We look among 13 crystals of space group C2/c for one whose formation energy is -2.200 eV/atom, to within 0.070 eV/atom. Each candidate is calculated separately with PBE in VASP 6.6.1. From earlier calculations, the mean nearest-neighbour distance of each candidate is already known:

\begin{tabular}{lr}
\hline
candidate & mean nearest-neighbour distance (Å) \\
\hline
GaAuO3 & 1.990 \\
HfSnS4 & 2.482 \\
TaNbH2O6 & 1.508 \\
Li6Hf2S7 & 2.478 \\
NaInSi2O6 & 1.756 \\
Ta3NbC4 & 2.235 \\
HfTaMoC3 & 2.219 \\
Li6Hf2Se7 & 2.604 \\
Sn3SeS2 & 2.908 \\
MgZnGe2O6 & 1.819 \\
TaBiSe4 & 2.566 \\
Li3Ni2SbO6 & 2.008 \\
NbAg3O4 & 1.983 \\
\hline
\end{tabular}

In earlier results for crystals of space group C2/c, mean nearest-neighbour distance and formation energy mostly rise together: a larger mean nearest-neighbour distance, a higher formation energy. That tells us where to look.

MgZnGe2O6 first. Its formation energy is -1.852 eV/atom. Too high. So next a crystal with a smaller mean nearest-neighbour distance: TaNbH2O6, whose mean nearest-neighbour distance is 1.508 Å. It gives -2.214 eV/atom. That fits, so the search stops with this crystal after two runs.